The task is to find the share of O replaced by N that brings the gap between filled and empty levels of SiO2 (rutile) to 3.30 eV. A deviation of up to 0.03 eV is accepted. We use mBJ in VASP. These calculations start from structures relaxed beforehand with PBE. Only the settings 0, 6.25, 12.5 and 25 % are available for runs.

At 12.5 %, the first run yields 3.37 eV. This value is too high. With only one run, the direction is open. A second run at 25 % gives 3.24 eV. The search ends without a match. The settings 12.5 % and 25 % are neighbours, and the target of 3.30 eV lies between their results. Neither result is within the tolerance. The closest is 25 %, with 3.24 eV. A straight line between the two results reaches the target at about 19.2 %.